How the biaxial strain in the (111) plane controls the band gap of LaAlO3 (cubic perovskite)

Using G0W0@PBEsol in VASP, we look for the biaxial strain in the (111) plane that brings the band gap of LaAlO3 (cubic perovskite) to 4.801 eV, within 0.005 eV. All crystal structures had been relaxed with PBE before these calculations were run. Now, runs can be done at -2, -1, 0, +1 and +2 %, but not at any other setting.

Our opening run at 0 % yields 4.790 eV. Too low, but one run alone doesn't show the direction, so we try −2 % next and get 4.875 eV. With the target bracketed by −2 % and 0 %, −1 % is the natural next setting. It gives 4.803 eV. That result is within the tolerance, and the search ends. For exactly 4.801 eV, interpolation between the runs gives about −0.85 %.